Adjusting share of Si replaced by Ge to reach a chosen lattice parameter a in TiTaSi4 (Amm2)

Question: at which share of Si replaced by Ge does the lattice parameter a of TiTaSi4 (Amm2) reach 3.5540 Å, within 0.0008 Å? Calculations with PET-MAD-S 1.6 in UPET are used to find out. Calculations are limited to 0, 5, 8.33 and 12.5 %.

Beginning with 8.33 %, the value comes out at 3.5578 Å. The value is above the target. To learn the direction, 0 % is tried next and gives 3.5476 Å. Straight-line estimate: 5.2 %. The run at 5 %, nearest to it, yields 3.5540 Å. Close enough to 3.5540 Å. Stopped after three runs.